**Matching a desired effective electron mass within crystals of space group Pm**

The aim is to find, among 13 crystals of space group Pm, a crystal whose effective electron mass is 0.483 mₑ within 0.020 mₑ. Each candidate is calculated in turn with PBEsol in CP2K 2026.2. We list the band gap of the candidates in the table below. The values are taken from earlier calculations.

| candidate | band gap (eV) |
|---|---|
| Ge2SnN4 | 0.91 |
| HfSi3GeSnN8 | 1.97 |
| HfSiGeSn3N8 | 1.02 |
| ZnCd3Te2SeS | 0.35 |
| Cs2AsPH4O8 | 4.09 |
| ZrWO5 | 0.76 |
| ScGa2BP4 | 0.53 |
| Ba2SrTi3O9 | 1.99 |
| Hf2GeSn3N8 | 0.69 |
| Hg2Pb6Se5S3 | 0.62 |
| BaTiSnPbO6 | 2.04 |
| HfSi5N8 | 2.81 |
| ZrHf2GeO8 | 3.77 |

The choice of candidates is guided by earlier results for crystals of space group Pm. In these, the effective electron mass is mostly larger when the band gap is larger.

1. Candidate 1 is HfSi3GeSnN8. Its effective electron mass is 0.355 mₑ.
2. Since the value is too low, BaTiSnPbO6 is taken next for its larger band gap of 2.04 eV. The result is 0.472 mₑ.

This crystal meets the target within the tolerance. The search is complete.